**Screening sheets that contain chlorine for a target electron affinity**

We searched among 12 sheets that contain chlorine for one with an electron affinity of 2.6 eV, within 0.1 eV, calculating the electron affinity with rev-vdW-DF2 in VASP 6.6.1 for one candidate at a time. For each candidate, the band gap obtained in earlier calculations is given in the table below.

```
candidate          form  band gap (eV)
FeCl3          2 layers           0.23
MnSnCl6    single layer           1.16
TiNiCl6    single layer           1.22
MgCl2          4 layers           5.55
AgPb4ClO4  single layer           2.66
AlCl3      single layer           5.53
Ge2NCl         2 layers           0.91
CrCl3          2 layers           1.69
ZrNCl          2 layers           1.83
MnGeCl6    single layer           0.80
CoIrCl6        2 layers           0.91
Ag2ReCl6   single layer           0.66
```

The choice of candidates was guided by earlier results for sheets that contain chlorine, in which a larger band gap mostly goes together with a smaller electron affinity.

1. The search started with CrCl3, whose electron affinity comes out as 5.0 eV.
2. The value exceeds the target, and we therefore selected MgCl2, whose band gap of 5.55 eV is larger. Its calculation gives 2.6 eV.

With agreement within the tolerance, this crystal is the one sought, found after two runs.